A crystal with a Young's modulus of 63 GPa, to within 10 GPa, is to be found among 11 crystals of space group Cm. Each candidate is calculated in turn with MACE-MPA-0 in MACE. The following table lists the candidates together with their volume per atom, taken from earlier calculations.

| candidate | volume per atom (Å³) |
|---|---|
| Ga2In2Sb3P | 30.4 |
| Co3RuSi2Ge2 | 13.2 |
| GaIn4Sb4P | 32.6 |
| Al6SbAs3P2 | 23.3 |
| TaMo2Si5Ge | 14.1 |
| Ti4Al3Si5 | 14.8 |
| HfTi2O5 | 12.2 |
| Sn4Se3S5 | 25.3 |
| ZrTaNbN3 | 11.2 |
| AlIn5P6 | 25.6 |
| Al3B3Bi2SbAs3 | 21.8 |

Among crystals of space group Cm, a larger volume per atom has mostly been found together with a lower Young's modulus in earlier results, and the selection was guided accordingly. The search begins with TaMo2Si5Ge, which gives 369 GPa. A crystal with a larger volume per atom is required, as the last value is too high. GaIn4Sb4P, whose volume per atom is 32.6 Å³, yields 51 GPa. The straight line through the two latest results indicates a volume per atom of about 31.9 Å³. Among those left, Ga2In2Sb3P, at 30.4 Å³, is nearest. It yields 56 GPa. The target of 63 GPa is matched within the tolerance by this crystal, and the search was closed after three runs.